We looked for the strain along [100] under uniaxial stress at which Mg3Te2Se (Imm2) has a mean nearest-neighbour distance of 2.656 Å, to within 0.001 Å, using PET-MAD-S 1.6 in UPET. Only the settings -1.5, 0, +1.5 and +3 % were available for the runs.

The first run, at +1.5 %, gave 2.665 Å. Because stretching a crystal usually moves its atoms apart and the last result was too high, the next setting followed directly: 0 %. Its run gave 2.660 Å.

The last two runs, joined by a straight line, pointed to about -1.2 %. The next run was at -1.5 %, the nearest available setting, and gave 2.656 Å. With that, the target was met and the search was closed.

The following table lists the runs in the order in which they were done.

| strain (%) | mean nearest-neighbour distance (Å) |
|---|---|
| 1.5 | 2.665 |
| 0 | 2.660 |
| -1.5 | 2.656 |